Sought: the strain along the line at right angles to a shortest lattice vector under uniaxial stress that gives WMoTe4 (single layer) a minimum direct gap of 1.628 eV, within 0.007 eV. All runs were made with GLLB-SC in GPAW 26.7.0. Prior to these calculations, all structures were relaxed with PBEsol. No settings other than -1.5, -0.75, 0, +0.75 and +1.5 % were considered in the calculations.

The search is started at 0 %, where 1.663 eV is obtained.

The value is too high. Since one run does not show which way to go, a second run is made at +0.75 %. It gives 1.624 eV.

This value lies within the tolerance, so the search was concluded after two runs.